For ZnSnF6 (Pm), a density of 4.65 g/cm³ is targeted, with a tolerance of 0.01 g/cm³. The biaxial strain in the (100) plane is varied, and each setting is calculated with PBE+D3(BJ) in the unnamed code. The search is restricted to -1, 0, +1 and +2 %, since runs are possible at these settings alone.

The first run, at +2 %, gives 4.52 g/cm³. It is known that stretching a crystal usually lowers its density. With the current value too low, this fixes the side on which the next setting lies. The run at +1 % gave 4.58 g/cm³. A linear estimate from the last two results points to about −0.2 %. The run at 0 %, the closest available setting, gives 4.65 g/cm³. With this result, the target of 4.65 g/cm³ is met within the tolerance. The search is complete.